Finding the share of Li replaced by Na that gives Li2Se (antifluorite) a chosen mean nearest-neighbour distance

Our question concerns Li2Se (antifluorite): which share of Li replaced by Na yields a mean nearest-neighbour distance of 2.77 Å within 0.02 Å? We proceed by running PBEsol calculations in GPAW. Since calculations could be done at 0, 12.5, 50, 87.5 and 100 % only, the question must be answered among these values.

We begin at 87.5 % and obtain 2.87 Å. Too high so far. Since one run alone does not show which way to go, a second one follows at 100 %, yielding 2.93 Å.

Fitting a straight line to the last two runs puts the target at about 67 %. We take 50 %, as close as we can get, and find 2.78 Å. This lies within the tolerance, so 2.77 Å counts as reached after three runs in total.

All of the calculations mentioned so far appear below, listed in the order in which they were run.

```
share replaced (%),mean nearest-neighbour distance (Å)
87.5,2.87
100,2.93
50,2.78
```